Which of 12 films with (010) faces has a density of states near the Fermi level of 0.84 states/eV per atom, within 0.03 states/eV per atom? We calculate the density of states near the Fermi level candidate by candidate with PBEsol in Quantum ESPRESSO 7.5. The following table gives the mean nearest-neighbour distance of the candidates, as obtained in earlier calculations.

```
candidate       crystal structure                     film  mean nearest-neighbour distance (Å)
MoP2(010)                  Cmc2_1                   11.1 Å                                 2.26
TaW3(010)                    Cmmm                    4.5 Å                                 2.60
TaWMo(010)                   Fmm2                   11.3 Å                                 2.70
TiTaSi4(010)                 Amm2                    3.5 Å                                 2.47
TaWSi4(010)                  Cmmm                   11.9 Å                                 2.56
Ni2SiGe(010)               Pmc2_1                   16.9 Å                                 2.28
NiCu5(010)                   Cmmm                   15.9 Å                                 2.48
CoNiSiGe(010)              Pmc2_1                   17.4 Å                                 2.26
TiVSi4(010)                  Amm2                    6.9 Å                                 2.44
Ta2Cr3Mo5(010)                  –  11 Å, Ta at the surface                                 2.57
CoNiPt(010)                  Imm2                    8.9 Å                                 2.49
NbW(010)                     Cmme                    9.1 Å                                 2.72
```

The choice follows a trend seen in earlier results for films with (010) faces. Those with a larger mean nearest-neighbour distance mostly also have a higher density of states near the Fermi level. We begin with TaWSi4(010) and find 0.42 states/eV per atom. To raise the result, we pick NbW(010), whose mean nearest-neighbour distance is larger at 2.72 Å. The calculation gives 0.85 states/eV per atom. The value meets the target of 0.84 states/eV per atom within the tolerance, so this crystal is the one we want.